Which pressure brings the lattice parameter c of Sr2HfNbO6 (P4/mmm) to 8.0062 Å, within 0.0060 Å? Calculations with PBEsol in the unnamed plane-wave code can answer this. Please keep in mind that only 0, 3, 6 and 9 GPa can be computed. Intermediate settings are not accessible.

At 0 GPa, the calculation gives 8.1326 Å. Because pressure usually shortens the lattice parameters, and the current value is too high, the appropriate next step is 3 GPa. The run there gives 8.0888 Å.

Linearly, the target would be reached at about 8.7 GPa. The nearest setting available is 9 GPa, and it yields 8.0088 Å. This meets the target within the tolerance. The search is complete after three runs.

The table that follows lists each of the runs described above, in the order in which they were carried out.

| pressure (GPa) | c (Å) |
|---|---|
| 0 | 8.1326 |
| 3 | 8.0888 |
| 9 | 8.0088 |